## Films with (11-20) faces: screening for a given ionisation energy

Which of these 11 films with (11-20) faces has an ionisation energy of 5.8 eV, within 0.1 eV? I calculated the ionisation energy with PBEsol in GPAW 26.7.0, one candidate at a time. Structure relaxation was done earlier with PBE, and I kept those structures here. For each candidate, the band gap from earlier calculations is as follows.

| candidate | crystal structure | film | band gap (eV) |
|---|---|---|---|
| InBP2(11-20) | R3m | 7.4 Å | 0.6 |
| GaInP2(11-20) | P3m1 | 8.1 Å | 1.6 |
| AlGaPN(11-20) | R3m | 3.5 Å | 2.4 |
| GaInAsP(11-20) | P3m1 | 6.2 Å | 1.1 |
| BaAg2S2(11-20) | P-3m1 | 8.8 Å | 1.0 |
| Zn3Se2S(11-20) | P3m1 | 6.0 Å | 2.1 |
| LiYNCl(11-20) | R3m | 7.0 Å | 2.0 |
| CdTe(11-20) | wurtzite | 11.7 Å | 1.3 |
| AlGaBiSb(11-20) | R3m | 4.5 Å | 1.0 |
| InGaZnO4(11-20) | R3m | 6.7 Å | 1.5 |
| HfSiC2(11-20) | P6_3mc | 6.6 Å | 0.9 |

For films with (11-20) faces, earlier results point to a pattern: a larger band gap usually comes with a higher ionisation energy. That is what I went by here.

The search starts at AlGaBiSb(11-20), whose ionisation energy is 4.8 eV. Since the result is below the target, I picked GaInP2(11-20), with a larger band gap of 1.6 eV. Its result is 5.5 eV. Drawing a straight line through the last two results points to a band gap near 1.9 eV. I ran LiYNCl(11-20), with 2.0 eV, and got 3.7 eV. LiYNCl(11-20) broke the rule of thumb, moving away from the target, so band gap is only a rough guide. The search continued. Since the result is below the target, I picked AlGaPN(11-20), with a larger band gap of 2.4 eV. Its result is 5.9 eV. That is close enough to 5.8 eV, so the search ends with this crystal.